The aim is to find a crystal among 11 crystals that contain hafnium whose density of states near the Fermi level is 0.687 states/eV per atom, accurate to 0.020 states/eV per atom. Candidates are run one at a time with PBEsol in VASP 6.6.1.

The table below lists the mean nearest-neighbour distance for each candidate, taken from earlier calculations.

```
candidate    structure  mean nearest-neighbour distance (Å)
HfTi2C3          P-3m1                               2.1904
HfGaCo           P-62m                               2.5298
Hf2CoPt3Si4       C222                               2.4254
HfSiGe2          P-4m2                               2.4617
ScZrHf2           Pmm2                               3.1000
Ca2HfRuO6         I4/m                               2.0687
HfNbW2N4          P3m1                               2.1522
Zr3HfCN3          Amm2                               2.2664
Hf3Co3Si2Ge        P-6                               2.4891
Hf2Nb3C2N3        C2/m                               2.1814
Hf2TiC2N          I4mm                               2.2087
```

Earlier results for crystals that contain hafnium show that those with a larger mean nearest-neighbour distance mostly have a higher density of states near the Fermi level, which guides the choice.

The first candidate is Hf2CoPt3Si4, and its density of states near the Fermi level comes out as 0.537 states/eV per atom. This is below the target, so we move to a crystal with a larger mean nearest-neighbour distance, namely HfGaCo (2.5298 Å), which gives 0.694 states/eV per atom. That makes this the crystal we were after, and the search is complete.